# Target volume per atom for Cs2PbO3 (Cmcm): scan of biaxial strain in the (001) plane

Sought: the biaxial strain in the (001) plane at which Cs2PbO3 (Cmcm) has a volume per atom of 22.266 Å³, within 0.070 Å³. Calculations with PBEsol in VASP 6.6.1. Runs are possible only at 0, +1, +2 and +3 %.

First run at 0 % gives 22.134 Å³. The value so far is too low. Since stretching a crystal usually gives it more volume, the next setting is +2 %, which gives 22.824 Å³.

The runs at 0 % and +2 % bracket the target. Next, +1 % between them, giving 22.475 Å³. Between 0 % and +1 % the result passes 22.266 Å³, but neither setting is close enough. Best available: 0 %, 22.134 Å³. Estimated crossing by linear interpolation: about +0.4 %.